Goal: among 8 crystals that contain tin, find one whose shear modulus is 97.4 GPa within 3.0 GPa. Method: LDA calculations in VASP, one candidate after another. From earlier calculations, the formation energy of every candidate is already known:

| candidate | structure | formation energy (eV/atom) |
|---|---|---|
| Si4GeSn5 | Imm2 | 0.11 |
| ZnCdSn2O6 | R3 | -1.81 |
| SnSeS | P3m1 | -0.43 |
| Cs2Sn2Br3Cl3 | Cm | -1.53 |
| Ca2ZrSnO6 | P4/mmm | -3.01 |
| TiSnPb2O6 | P4/mmm | -2.19 |
| BaSrTiSnO6 | Pmm2 | -3.08 |
| YSn3 | Cu3Au type | -0.53 |

The choice is guided by earlier results for crystals that contain tin. In these, the crystals with a higher formation energy mostly have a lower shear modulus. The first calculation is for Si4GeSn5 and gives 38.9 GPa. The result is below the target. The next choice is a crystal with a lower formation energy: Cs2Sn2Br3Cl3, at -1.53 eV/atom. It gives 10.7 GPa. For Cs2Sn2Br3Cl3, the value went the wrong way, contrary to the rule of thumb. This shows that the formation energy is not the only factor. We continue. To raise the result, we choose a lower formation energy. The candidate BaSrTiSnO6 (-3.08 eV/atom) gives 98.6 GPa. This crystal meets the target of 97.4 GPa within the tolerance. The search ends here, after three runs.